Screening crystals of space group P3m1 for a crystal with a given maximum zone-centre phonon frequency without LO shift

Using PBE in VASP, we calculate the maximum zone-centre phonon frequency without LO shift of 12 crystals of space group P3m1 one by one until a value of 318.61 cm⁻¹, within 10.00 cm⁻¹, turns up. From earlier calculations, the bulk modulus of each candidate is already known:

```
candidate    bulk modulus (GPa)
TaVC                     233.81
ZnCd2TeSe2                44.46
InCuTe2                   39.91
LuYO3                    146.18
Hg2SeS                    45.48
Mg4TeSe2S                 43.45
CdHg2Te2S                 39.36
Cd2TeSe                   39.26
Cd4Hg2Se5S                45.19
MgSnP2                    51.98
AlGa3Sb2As2               53.22
Al3SbP2                   67.46
```

Earlier results for crystals of space group P3m1 point to a trend. A higher bulk modulus mostly comes with a higher maximum zone-centre phonon frequency without LO shift, so we pick candidates accordingly. We start with Cd4Hg2Se5S. Its maximum zone-centre phonon frequency without LO shift comes out as 243.16 cm⁻¹. That's too low, so next is a crystal with a higher bulk modulus: Al3SbP2, at 67.46 GPa. It gives 423.68 cm⁻¹. Following a straight line through the last two points, we look for a bulk modulus near 54.50 GPa. That leads to AlGa3Sb2As2 (53.22 GPa), with a result of 314.83 cm⁻¹. The result is close enough to 318.61 cm⁻¹, so we have found the crystal we were after.